Objective: find the pressure at which the lattice parameter a of KLaS2 (R-3m) reaches 4.200 Å, within 0.006 Å. Method: PET-OMat-S calculations in UPET. The set of permitted settings is 0, 1.5, 3 and 4.5 GPa. Runs outside this set are not possible.

The search starts at 0 GPa, which gives 4.297 Å.

Value so far: too high. Known behaviour: pressure usually shortens the lattice parameters. Next setting: 3 GPa, result 4.218 Å.

Continuing in the same direction, the run at 4.5 GPa gives 4.187 Å.

The results for the adjacent settings 3 GPa and 4.5 GPa enclose 4.200 Å, yet each lies outside the tolerance. The closest result belongs to 4.5 GPa and amounts to 4.187 Å. Joining the two results by a straight line gives an estimate of about 3.9 GPa for the target.